Runs with PET-OMat-S in UPET 0.3.1 are used to find a crystal with a Young's modulus of 84.7 GPa, within 6.0 GPa. There are 16 crystals that contain bismuth to choose from, and they are calculated one at a time.

Previous calculations provide the mean nearest-neighbour distance of all candidates. The table below lists them.

```
candidate           structure  mean nearest-neighbour distance (Å)
AlBiO3                    R3c                                 1.99
Cd2Ge2Bi3P                 C2                                 2.60
Mg3Cu3Bi4               P-43m                                 2.79
K3TaBi2O9              P4/mmm                                 2.24
BaSrIn4Bi4              P-3m1                                 3.06
Ag3BiS3                   R3c                                 2.46
Ga5BiSb4                   Cm                                 2.70
KBiO3        cubic perovskite                                 2.32
Y2CoAgBi2                 R3m                                 2.78
NbAg2BiO6                 R-3                                 2.10
Al2Ga2Bi3As              Fmm2                                 2.62
Li2Mg2BiAs               P4mm                                 2.74
Y2Ni2BiSb                 R3m                                 2.75
Cu6BiPS8                F-43m                                 2.26
InNi6Bi                  Pmm2                                 2.56
NaFeBi2O6                  R3                                 2.12
```

Among crystals that contain bismuth, a larger mean nearest-neighbour distance mostly goes with a lower Young's modulus. The search uses this to pick candidates. AlBiO3 is calculated first. It gives 173.9 GPa. This result is too high. A crystal with a larger mean nearest-neighbour distance is therefore next. This is InNi6Bi, with a mean nearest-neighbour distance of 2.56 Å. It gives 108.8 GPa. The last two results define a straight line. It reaches the target at a mean nearest-neighbour distance of about 2.77 Å. Y2CoAgBi2 is nearest among those left, at 2.78 Å, and it gives 88.3 GPa. This value is close enough to the target. No further crystal is checked.